### How to tune the mean nearest-neighbour distance of Mn3W2Si (P6_3/mmc) through the strain along [0001] under uniaxial stress

We look for the strain along [0001] under uniaxial stress at which Mn3W2Si (P6_3/mmc) has a mean nearest-neighbour distance of 2.434 Å. A result within 0.001 Å of this counts as a match. All runs use PBEsol in GPAW. We cannot choose any setting we like here. The only ones we can run are -3.6, -2.4, -1.2 and 0 %.

To start, we run the calculation at 0 %. It gives 2.456 Å. Let us use what we know from physics. The current value is too high, and stretching a crystal usually moves its atoms apart. That points us toward -1.2 %, and the calculation gives 2.448 Å. The last two runs define a straight line, and that line reaches the target near -3.3 %. The closest setting on offer is -3.6 %. It gives 2.434 Å. This is close enough to the target of 2.434 Å, so the search ends after three runs.